Calculations with LDA, performed in VASP, are used to find the strain along [001] under uniaxial stress at which TiO2 (I4_1/amd) has a uniaxial stress of 2.10 GPa, allowing a deviation of 0.20 GPa. Calculations are available only at the settings -2, -1, +1 and +2 %.

The search begins at -2 %, where the result is -2.31 GPa. It is established that more stretching needs more tensile stress. Since the value so far is too low, the search moved to -1 %, where the calculation gave -1.12 GPa. A straight line fitted to the previous two runs crosses the target at about +1.7 %. The next calculation uses the closest available setting, +2 %, and yields 2.10 GPa. The result at +2 %, 2.10 GPa, agrees with 2.10 GPa within the tolerance, and the search stops after three runs.